This experiment searches 13 crystals that contain cobalt for a density of states near the Fermi level of 0.55 states/eV per atom, with a tolerance of 0.05 states/eV per atom. The density of states near the Fermi level of each candidate is obtained separately with LDA in Quantum ESPRESSO. Before these calculations, all structures were relaxed with PBE.

Known mean atomic mass of the candidates:

| candidate | structure | mean atomic mass (u) |
|---|---|---|
| CoPt | C2/m | 127 |
| AlCo2Ni | Pmmm | 51 |
| Al2CoCu | P4/mmm | 44 |
| FeCoPd | P3m1 | 74 |
| Nb2Co3Ag | R-3m | 78 |
| FeCo2 | CdI2 type | 58 |
| Mn2CoPd | P4/mmm | 69 |
| MnFeCo2 | P4/mmm | 57 |
| CoCuP | P-62m | 51 |
| Co2NiSi6 | P-3m1 | 38 |
| Co2MoB4 | Immm | 37 |
| Fe3Co3AsP2 | Pm | 53 |
| Mn2CoNi | Pmm2 | 57 |

Within crystals that contain cobalt, the mean atomic mass and the density of states near the Fermi level have so far tended to rise together, those with a higher mean atomic mass mostly having a higher density of states near the Fermi level. This informs the selection. Candidate 1: CoCuP. Result: 0.74 states/eV per atom. Above target. Next: Co2NiSi6, lower mean atomic mass (38 u). Result: 0.24 states/eV per atom. Joining the two latest results by a straight line places the target near a mean atomic mass of 46 u. Al2CoCu, with 44 u, is the nearest remaining candidate and yields 0.52 states/eV per atom. The result matches the target of 0.55 states/eV per atom, so this crystal is the one looked for, found after three runs.